Choosing among crystals that contain lead by mean nearest-neighbour distance

Using CP2K with LDA, we calculate the mean nearest-neighbour distance of 13 crystals that contain lead, one at a time, looking for a value of 1.951 Å within 0.040 Å. For every candidate, the mean atomic mass is already known and is given in the following table.

<table>
<tr><th>candidate</th><th>structure</th><th>mean atomic mass (u)</th></tr>
<tr><td>Si4GeSnPbC5</td><td>Cm</td><td>47.58</td></tr>
<tr><td>Pb5Te4S</td><td>C2/m</td><td>157.85</td></tr>
<tr><td>TiAl2PbO6</td><td>I-42m</td><td>40.50</td></tr>
<tr><td>Cd2SnPb2Se5</td><td>R3m</td><td>115.28</td></tr>
<tr><td>SnPbSe2</td><td>R-3m</td><td>120.96</td></tr>
<tr><td>ZnPbTe2</td><td>P-6m2</td><td>131.94</td></tr>
<tr><td>ZrPbAsN</td><td>P3m1</td><td>96.84</td></tr>
<tr><td>Sn3Pb3SeS5</td><td>Cm</td><td>101.42</td></tr>
<tr><td>GePb2</td><td>fluorite</td><td>162.34</td></tr>
<tr><td>PbSnS2</td><td>Pmm2</td><td>97.51</td></tr>
<tr><td>MgSn2PbO4</td><td>I4mm</td><td>66.62</td></tr>
<tr><td>SnPb3Te4</td><td>Pm-3m</td><td>156.34</td></tr>
<tr><td>Co2Sn3Pb</td><td>Fmm2</td><td>113.53</td></tr>
</table>

For crystals that contain lead, previous calculations suggest that the mean atomic mass and the mean nearest-neighbour distance tend to rise together. We choose the next candidate on that basis.

For Pb5Te4S, the first candidate, the calculated mean nearest-neighbour distance is 3.093 Å.

The result is above the target, so we move to a crystal with a lower mean atomic mass. We choose Si4GeSnPbC5 (47.58 u), which gives 1.977 Å.

The target of 1.951 Å is met within the tolerance, so this is the crystal we wanted.